We look for the strain along [010] under uniaxial stress that brings the band gap of LaCuS2 (P2_1/c) to 1.481 eV, with a tolerance of 0.008 eV, using PBE+U calculations in VASP. The crystal structures had been relaxed with PBEsol before these calculations were carried out. Calculations are possible at -2, -1, 0, +1 and +2 %, but not at any setting in between.

The first calculation is made at 0 % and gives 1.526 eV. This is too high. With only one run it is not clear which way to go, so a second run is made at -1 %. It gives 1.564 eV. A straight line through the last two runs reaches the target at about +1.2 %. The nearest available setting is +1 %, which gives 1.484 eV. This result is close enough to the target, so no further runs are needed.

All of the runs mentioned in this section are set out in the table below, in order of when they were carried out.

<table>
<tr><th>strain (%)</th><th>band gap (eV)</th></tr>
<tr><td>0</td><td>1.526</td></tr>
<tr><td>-1</td><td>1.564</td></tr>
<tr><td>1</td><td>1.484</td></tr>
</table>